**On the strain along [11-20] under uniaxial stress at which GaIn3As3P (R3m) attains a prescribed transverse strain**

The question is at which strain along [11-20] under uniaxial stress the transverse strain of GaIn3As3P (R3m) reaches −0.4 %, to within 0.1 %. Calculations with SIESTA 5.4.2 at the PW91 level are used to answer it. Calculations are, however, available only at -3, -1.5, +1.5 and +3 %, so the answer must be drawn from these settings alone.

We begin at +3 %, which gives −0.8 %. +1.5 % is the setting taken next. The reasoning is straightforward: the value is at present too low, and a crystal that is stretched in one direction usually shrinks across it. At +1.5 % the calculation gives −0.4 %. The result lies within the tolerance, so no further runs are needed.